We want to find the biaxial strain in the (001) plane at which the volume per atom of Co2Pd (Immm) comes to 12.26 Å³, to within 0.03 Å³, using MEAM calculations in LAMMPS 22 Jul 2025. The available settings are -1.5, 0, +1.5 and +3 %, and any answer must come from this list.

The search begins at 0 %, with a result of 12.46 Å³.

Our current value was too high. Physics helps here: stretching a crystal usually gives it more volume. That fixes the side of the next setting, −1.5 %, and the run there gave 12.25 Å³.

That meets the target of 12.26 Å³ within the tolerance, which ends the search after two runs.

For exactly 12.26 Å³, interpolation between the runs gives a setting of about −1.43 %.